# Finding the pressure for a target lattice parameter b in HfMoO5 (Pmn2_1)

The goal is a lattice parameter b of 3.95 Å for HfMoO5 (Pmn2_1), within 0.01 Å. The setting varied is the pressure. Calculations use PBE in SIESTA. Runs are possible only at the following settings: 0, 2, 4 and 6 GPa.

At 0 GPa, the first run gives 3.97 Å. The value so far is too high. Since pressure usually shortens the lattice parameters, the next setting is taken from the side this points to. That setting is 4 GPa. It gives 3.93 Å.

Fitting a straight line to the last two runs gives an estimate of 2.0 GPa. The run is made at 2 GPa, the nearest available setting. The result is 3.95 Å. This meets the tolerance. The workflow ends the search.